### Search over share of Ta replaced by Nb for a wanted lattice parameter a of Ta3CN2 (Amm2)

The question was which share of Ta replaced by Nb gave Ta3CN2 (Amm2) a lattice parameter a of 2.9286 Å, within 0.0001 Å. It was answered with calculations using PBE in VASP. The set of settings at which runs could be made was restricted to 0, 33.3, 66.7 and 100 %.

The search began at 100 %, which gave 2.9283 Å. The first run sat at one end of the range of settings and fell short of the target. With settings left on one side only, 33.3 % was chosen next. It gave 2.9292 Å.

From the last two runs, a linear estimate placed the target near 78 %. The nearest available setting, 66.7 %, gave 2.9286 Å. This was within the tolerance of the target, and the search ended after three runs.